You wanted to know what biaxial strain in the (0001) plane brings the strain normal to the plane of GaBP2 (R3m) to −0.48 %, give or take 0.09 %. I ran PET-OMAD-S calculations in UPET to find out. The set-up only allows runs at -2, -1, +1 and +2 %, so I can't check any intermediate values.

A first calculation at +2 % came out at −0.89 %. So far the value had come out too low. As a crystal that is stretched in a plane usually gets thinner across it, the sensible next step was +1 %, and that run gave −0.45 %. That falls within the tolerance, so no further runs were needed.